Among 10 crystals that contain niobium, we look for an elastic constant C12 of 98.6 GPa, to within 3.0 GPa, running PBEsol in VASP 6.6.1 for one candidate after another. The volume per atom of each candidate is known from earlier calculations, as listed below.

```
candidate          volume per atom (Å³)
NbAs (WC type)                    17.28
NbWSi4 (P4/mmm)                   13.88
NbCu2Ir (P4/mmm)                  13.73
TaNbTe8 (P422)                    28.68
Nb5WMo4 (P4/mmm)                  16.33
TaNbC (P3m1)                      13.72
Hf2NbC2N (P3m1)                   11.57
NbC (WC type)                     11.33
NbAlIr2 (P4/mmm)                  14.47
TiNb2Si2 (P4/mbm)                 15.25
```

For crystals that contain niobium, a larger volume per atom has mostly gone with a lower elastic constant C12 in earlier results. The choice is guided by that.

Starting with NbWSi4 gives 147.4 GPa.

With the value too high, NbAs is tried next for its larger volume per atom of 17.28 Å³. Result: 100.2 GPa.

That matches the target of 98.6 GPa, so this is the crystal the search was looking for. Total: two runs.